My aim was to find the pressure for which the mean nearest-neighbour distance of MnNi (P4/mmm) comes to 2.5194 Å with an accuracy of 0.0030 Å. I did this with MEAM in LAMMPS 22 Jul 2025. My calculations are limited to the settings 0, 3, 6, 9 and 12 GPa.

At 0 GPa, where I began, the value came out as 2.5464 Å. Because pressure usually brings the atoms closer together, and my value was too high, I tried 3 GPa next and obtained 2.5316 Å. I drew a straight line through my last two results, which crosses the target near 5.5 GPa. The nearest setting available was 6 GPa, giving 2.5180 Å. The result is within the tolerance, which ended the search after three runs.